Among 9 crystals that contain gallium, the aim is to find one whose effective hole mass is 3.115 mₑ, within 0.040 mₑ. Each candidate is calculated in turn with r2SCAN using VASP. The crystal structures had been relaxed with PBEsol before these calculations.

For each candidate, the minimum direct gap is already known from earlier calculations:

| candidate | structure | minimum direct gap (eV) |
|---|---|---|
| Al3Ga2In2P7 | I-4m2 | 1.9 |
| AlGaIn2S6 | R3 | 1.8 |
| Sc6GaInN8 | C2/m | 1.0 |
| Na2AlGaO4 | Pc | 4.1 |
| Al5GaN6 | P3m1 | 4.0 |
| AlGaInAs3 | Imm2 | 1.0 |
| Ga5As4P | R3m | 1.2 |
| InGaZnO4 | R3m | 1.7 |
| ScGaAsN | P3m1 | 1.7 |

In earlier results for crystals that contain gallium, minimum direct gap and effective hole mass have mostly risen together, a larger minimum direct gap going with a larger effective hole mass. This helps decide which candidate to try.

The calculation for AlGaInAs3, the first candidate, gives 0.147 mₑ. The result is below the target. The next candidate, Na2AlGaO4, has a larger minimum direct gap of 4.1 eV and gives 3.140 mₑ. With this result the target is met, and the search among the crystals is complete.